The task was to find which of 9 crystals with the half-Heusler structure that contain tin had a linear thermal expansion coefficient at 300 K of 9.9 ×10⁻⁶/K, within 0.3 ×10⁻⁶/K. The linear thermal expansion coefficient at 300 K was calculated with PBEsol in VASP for one candidate at a time.

From earlier calculations, the Debye temperature of every candidate was already known. These values are listed below.

| candidate | elastic Debye temperature (K) |
|---|---|
| ScAuSn | 276.22 |
| LiAlSn | 343.18 |
| TiNiSn | 408.79 |
| LuAuSn | 233.96 |
| MgCuSn | 316.87 |
| HfNiSn | 351.08 |
| LiInSn | 234.81 |
| ZrPdSn | 327.74 |
| ZrNiSn | 394.31 |

Among crystals with the half-Heusler structure that contain tin, a higher Debye temperature had mostly come with a smaller linear thermal expansion coefficient at 300 K in earlier results, so this trend was followed when picking candidates.

The first calculation was for LiInSn, and the result was 17.4 ×10⁻⁶/K. Because the result was too high, the search turned to a higher Debye temperature. HfNiSn, with a Debye temperature of 351.08 K, gave 7.9 ×10⁻⁶/K. A linear estimate from the last two results placed the target at a Debye temperature of about 326.60 K. The nearest candidate left was ZrPdSn (327.74 K), which gave 7.8 ×10⁻⁶/K. The result for ZrPdSn did not follow the rule of thumb and moved away from the target. Other factors besides the Debye temperature must have played a part, and the search went on. Since the result was below the target, I moved to a lower Debye temperature and took ScAuSn (276.22 K). This gave 9.9 ×10⁻⁶/K. Since this was close enough to 9.9 ×10⁻⁶/K, this crystal was the one looked for and the search ended after four runs.